**Looking through crystals that contain lutetium for a suitable mean nearest-neighbour distance**

The question here is which of 9 crystals that contain lutetium has a mean nearest-neighbour distance of 2.1342 Å, within 0.0400 Å. The mean nearest-neighbour distance is calculated one candidate at a time with MS2 in VASP 6.6.1.

The mean atomic mass of each candidate is already known and is listed in the table below.

| candidate | mean atomic mass (u) |
|---|---|
| CsLuC2O6 (C2/c) | 42.79 |
| CsLuS2 (R-3m) | 93.00 |
| LuHf (WC type) | 176.73 |
| LaLuO3 (R-3c) | 72.38 |
| LuH2 (fluorite) | 59.00 |
| LuYAl2O6 (R32) | 41.38 |
| LaLuMgO4 (I4mm) | 57.45 |
| LuYO3 (P3m1) | 62.37 |
| Lu2YSc3O9 (P3m1) | 47.85 |

Previous results for crystals that contain lutetium indicate that the mean nearest-neighbour distance is mostly larger where the mean atomic mass is higher. This relation guided the search.

LaLuMgO4 is calculated first, with a result of 2.0423 Å. The value is too low. The next choice is therefore LuYO3, which has a higher mean atomic mass of 62.37 u, and its result is 2.2212 Å. The value is too high. The next choice is therefore LuH2, which has a lower mean atomic mass of 59.00 u, and its result is 2.1563 Å. This is within the tolerance of the target, so this crystal is the one that was looked for.